The aim here is to find the pressure at which the band gap of HfNiSi (half-Heusler) equals 1.32 eV to within 0.01 eV. The calculations use G0W0@PBE as implemented in VASP. Structural relaxation preceded these calculations and was performed with PBE. Calculations are available only at 0, 4, 8 and 16 GPa.

The first run, at 0 GPa, gives 1.28 eV. A value that is too low at the extreme setting of the range leaves only one direction open. The search continued with 8 GPa and obtained 1.35 eV. A linear estimate from the last two runs places the target near 4.6 GPa. The closest setting that can be used is 4 GPa, and it yields 1.31 eV. The value falls within the tolerance, which ends the search after three runs.